Calculations with PBE in Quantum ESPRESSO 7.5 are used to identify which of 13 crystals that contain bismuth has a density of 9.820 g/cm³, within 0.200 g/cm³. The candidates are treated one at a time.

For all candidates, the mean atomic mass is available beforehand. The values are as follows.

\begin{tabular}{lrr}
\hline
candidate & structure & mean atomic mass (u) \\
\hline
NaBiS2 & Fdd2 & 74.0 \\
FeBi & Cmcm & 132.4 \\
Sr2GaCdBi4 & I-4m2 & 149.2 \\
Sr2AgAuBi2 & P-6m2 & 149.7 \\
LaBi3 & Cu3Au type & 191.5 \\
La2BiO2 & I4/mmm & 103.8 \\
Ca3BiN & Pm-3m & 68.6 \\
LiZr2BiO6 & P4/mmm & 49.4 \\
InAg3Bi2O6 & C2/m & 79.4 \\
Bi2O3 & R-3c & 93.2 \\
Cs4TaBiBr12 & P-3m1 & 104.5 \\
PbBi & P4/mmm & 208.1 \\
CsBiF6 & R-3 & 57.0 \\
\hline
\end{tabular}

Earlier results for crystals that contain bismuth show that those with a higher mean atomic mass mostly have a higher density. This guides the choice of candidates.

The first candidate is Cs4TaBiBr12, whose density comes out as 4.069 g/cm³. As the value falls short of the target, the next candidate is chosen with a higher mean atomic mass. This is PbBi (208.1 u), which yields 10.722 g/cm³. A straight line through the last two results puts the target at a mean atomic mass of about 194.1 u. Of those left, LaBi3 comes nearest (191.5 u), and it gives 10.045 g/cm³. Since the value is too high, a candidate with a lower mean atomic mass follows, namely Sr2GaCdBi4 with 149.2 u. The calculation gives 7.930 g/cm³. Since the value is too low, a candidate with a higher mean atomic mass follows, namely Sr2AgAuBi2 with 149.7 u. The calculation gives 8.063 g/cm³. After five runs, no crystal satisfying the criterion has been found. The results obtained and the rule that directed the search indicate a mean atomic mass in the range from 149.7 u to 191.5 u for the wanted crystal. No candidate that has not yet been tried lies in this range. The nearest value recorded is 10.045 g/cm³, for LaBi3.